### A crystal with a chosen bulk modulus, picked from crystals that contain iodine

Question: which of 13 crystals that contain iodine has a bulk modulus of 39.37 GPa, within 1.00 GPa? The bulk modulus is calculated with PET-OMAD-S in UPET, one candidate at a time. The mean nearest-neighbour distance of each candidate is known from earlier calculations. The table lists them.

| candidate | structure | mean nearest-neighbour distance (Å) |
|---|---|---|
| AgAuI2 | P3m1 | 2.7713 |
| CsAu3IN | P3m1 | 2.4060 |
| Ag5IBrCl3 | Imm2 | 2.7347 |
| RbAu3IN | P3m1 | 2.3965 |
| Pb4IBr7 | Cm | 3.0221 |
| Rb2SnI6 | Fm-3m | 3.1263 |
| KAu3IN | P3m1 | 2.3890 |
| Cs2AgBiI6 | P4/mmm | 3.1799 |
| CsK3I2Cl2 | I4/mmm | 3.3741 |
| RbSnI3 | cubic perovskite | 3.3076 |
| K4H3I | Pm-3m | 3.1668 |
| Cu4I3Br | P-43m | 2.5007 |
| CsRbGeI5Br | Imm2 | 2.9632 |

For crystals that contain iodine, earlier results indicate that the bulk modulus is mostly lower where the mean nearest-neighbour distance is larger. The search uses this to decide which candidate to try.

Run 1 is Cs2AgBiI6. Its bulk modulus comes out as 18.54 GPa.

Too low. Next is a crystal with a smaller mean nearest-neighbour distance, Ag5IBrCl3 at 2.7347 Å. Result: 49.69 GPa.

By a straight line through the two latest results, the target lies near a mean nearest-neighbour distance of 2.8822 Å. CsRbGeI5Br is closest among the rest, at 2.9632 Å, and gives 13.11 GPa.

A straight line through the last two points meets the target near a mean nearest-neighbour distance of 2.7992 Å. Among those left, AgAuI2 is nearest with 2.7713 Å. Its result is 39.70 GPa.

This is the crystal searched for. The search ends.